Using PBEsol in GPAW 26.7.0, we compute the minimum optical phonon frequency of 14 crystals of space group P-6m2 one by one until a candidate reaches 30.74 cm⁻¹ within 4.00 cm⁻¹. We list the bulk modulus of all candidates, taken from earlier calculations, in the table below.

| candidate | bulk modulus (GPa) |
|---|---|
| TaW2C3 | 372.7 |
| CsSr2AsI2 | 23.0 |
| KSr2AsI2 | 23.9 |
| TiTaSi2 | 170.2 |
| In3Br2Cl | 18.2 |
| LaScO3 | 116.7 |
| TaMoC2 | 337.4 |
| Ca2Y2As2C | 62.0 |
| CsSn2AsBr2 | 30.5 |
| CaPbO2 | 101.8 |
| Ba2AuPtAs2 | 67.5 |
| CuAgBi2O4 | 102.4 |
| RbSr2AsI2 | 23.4 |
| Mg2BrCl3 | 35.7 |

We select candidates using earlier results for crystals of space group P-6m2, in which a higher bulk modulus mostly accompanies a higher minimum optical phonon frequency. The search begins with Ca2Y2As2C, which yields 76.91 cm⁻¹. To bring the value down, we move to In3Br2Cl, which has a lower bulk modulus (18.2 GPa). Its result is 28.95 cm⁻¹. The value matches the target of 30.74 cm⁻¹ within the tolerance, so this crystal ends the search after two runs.